Using VASP with PBE, we search for the share of Sc replaced by Zr that brings the mean nearest-neighbour distance of ScRuP (P-62m) to 2.5373 Å within 0.0008 Å. The accessible settings are restricted to 0, 33.3, 66.7 and 100 %.

The run at 0 % returns 2.5344 Å. The first run, at an extreme setting, gave a value too low, so only settings on one side remain. 66.7 % is next and gives 2.5445 Å. From a straight line through the last two points, the target lies near 19 %. The run at 33.3 %, closest to it, yields 2.5372 Å. With this result within tolerance, the search for 2.5373 Å ends.